Selection of a crystal by elastic constant C11 from crystals of space group I-42m

Among 8 crystals of space group I-42m, a crystal with an elastic constant C11 of 59.22 GPa, within 1.00 GPa, was sought. Candidates were calculated one after another with SevenNet-0 in SevenNet 0.13.0. Before the search, the formation energy of each candidate was known from earlier calculations. The values were these.

```
candidate	formation energy (eV/atom)
Zn2GaAgS4	-0.65
HfZnCu2S4	-0.77
Au2HgSiTe4	-0.14
Mg2GaCuS4	-0.98
Zn2InAgS4	-0.61
ZrHf2TiSe8	-1.11
ZnAg2GeS4	-0.37
Li2CdSnS4	-0.87
```

In earlier results for crystals of space group I-42m, those with a higher formation energy had mostly shown a lower elastic constant C11. The candidates were selected on this basis.

1. Zn2InAgS4 was calculated first and gave 74.88 GPa.
2. A result that high called for a higher formation energy. The next candidate, ZnAg2GeS4, with a formation energy of -0.37 eV/atom, gave 63.66 GPa.
3. The value lay above the target. Au2HgSiTe4, with a higher formation energy of -0.14 eV/atom, was calculated next and gave 50.52 GPa.

After three runs, the search was closed with no crystal found. The guiding rule and the earlier results placed the formation energy of the wanted crystal between -0.37 eV/atom and -0.14 eV/atom. No candidate left to try lay in this interval. The nearest value obtained was 63.66 GPa, for ZnAg2GeS4.